The transverse strain of AlIn3As2P2 (R3m) is to be brought to 0.31 %, within 0.04 %, by adjusting the strain along [1-100] under uniaxial stress. Each setting is calculated with PBE using CP2K. Calculations are available only at the following settings: -1.5, -0.75, +0.75 and +1.5 %.

The first run, at -1.5 %, gives 0.39 %. Because a crystal that is stretched in one direction usually shrinks across it, a value that is too high points the search towards +0.75 %, where the result is -0.19 %. Since the target falls between the values at -1.5 % and +0.75 %, -0.75 % is tried next. It gives 0.20 %. The target of 0.31 % is bracketed by the neighbouring settings -1.5 % and -0.75 %, but neither result lies within the tolerance. The closest is -1.5 %, which gives 0.39 %. A linear interpolation between the two results suggests that the target would be reached at around -1.18 %. No setting is therefore selected.

The complete record of these runs follows, arranged in the order in which they were performed.

```
strain (%)  transverse strain (%)
-1.5                         0.39
0.75                        -0.19
-0.75                        0.20
```